A survey of films that contain copper for a prescribed band gap

The aim here is to identify, among 8 films that contain copper, a crystal whose band gap equals 1.65 eV within 0.08 eV. Candidates are calculated one after another with r2SCAN in the unnamed code. The mean nearest-neighbour distance of each candidate is known from earlier calculations and is listed below.

```json
[
  {"candidate": "Ba2Cu2O3(100)", "crystal structure": "C2/m", "film": "6.5 Å", "mean nearest-neighbour distance (Å)": 1.9718},
  {"candidate": "Ba2LuCu3O6(101)", "crystal structure": "P4/mmm", "film": "7.2 Å", "mean nearest-neighbour distance (Å)": 2.0132},
  {"candidate": "Hf2CuPt(110)", "crystal structure": "–", "film": "9 Å, Cu at the surface", "mean nearest-neighbour distance (Å)": 2.7040},
  {"candidate": "CuAuSn(100)", "crystal structure": "I4/mmm", "film": "8.2 Å", "mean nearest-neighbour distance (Å)": 2.6414},
  {"candidate": "CuI(110)", "crystal structure": "zinc blende", "film": "12.6 Å", "mean nearest-neighbour distance (Å)": 2.5617},
  {"candidate": "ScInCu(11-20)", "crystal structure": "P6_3/mmc", "film": "6.7 Å", "mean nearest-neighbour distance (Å)": 2.7105},
  {"candidate": "SrCuAs(11-20)", "crystal structure": "P6_3/mmc", "film": "4.2 Å", "mean nearest-neighbour distance (Å)": 2.5276},
  {"candidate": "AlCuO2(10-10)", "crystal structure": "P6_3/mmc", "film": "7.4 Å", "mean nearest-neighbour distance (Å)": 1.8474}
]
```

Among films that contain copper, a larger mean nearest-neighbour distance has in earlier results mostly gone together with a smaller band gap. The search draws on this tendency. For Hf2CuPt(110), the first candidate, the calculation yields 0.00 eV. This result is too low, so a crystal with a smaller mean nearest-neighbour distance is taken next: Ba2LuCu3O6(101), with a mean nearest-neighbour distance of 2.0132 Å. It gives 0.00 eV. The result lies below the target. A candidate with a smaller mean nearest-neighbour distance is therefore selected, namely AlCuO2(10-10), at 1.8474 Å, and its calculation yields 1.67 eV. Accordingly, this is the crystal that was looked for, and no further candidates need be examined.